Among 12 crystals that contain aluminium, which reaches an effective hole mass of 0.76 mₑ to within 0.09 mₑ? VASP calculations with revTPSS, one candidate at a time, will tell. All crystal structures had been relaxed with PBEsol before these calculations. The candidates and their minimum direct gaps, as obtained in earlier calculations:

\begin{tabular}{lrr}
\hline
candidate & structure & minimum direct gap (eV) \\
\hline
AlInTeC & R3m & 0.46 \\
YAlN2 & C2/m & 1.93 \\
Sc3AlIn2N6 & P3m1 & 1.28 \\
SrHfAl2O6 & P4/mmm & 2.80 \\
Lu2AlGaO6 & C2/m & 3.90 \\
Al3In2AsP4 & R3m & 1.83 \\
Al2Ga2B3As7 & I-4m2 & 0.63 \\
AlIn2As3 & Imm2 & 0.55 \\
SrZrAl2O6 & P4/mmm & 2.40 \\
Al3Ga2AsP4 & R3m & 1.76 \\
ScAl2GaN4 & Pm & 3.17 \\
SrTiAl2O6 & P4/mmm & 0.91 \\
\hline
\end{tabular}

Guide for the choice: in earlier results for crystals that contain aluminium, the effective hole mass was mostly larger where the minimum direct gap was larger. Starting with Al2Ga2B3As7, the effective hole mass comes out at 0.20 mₑ. The value falls short of the target, so the next candidate has a larger minimum direct gap. Sc3AlIn2N6, at 1.28 eV, gives 0.53 mₑ. The linear estimate is a minimum direct gap of about 1.73 eV. Of the remaining candidates, Al3Ga2AsP4 comes closest with 1.76 eV, and it gives 0.32 mₑ. Against the rule of thumb, the value for Al3Ga2AsP4 is further from the target. The minimum direct gap is clearly not the whole story. Since that is too low, SrZrAl2O6, with a larger minimum direct gap of 2.40 eV, is next. Result: 0.77 mₑ. It meets the target 0.76 mₑ, and the search ends with this crystal.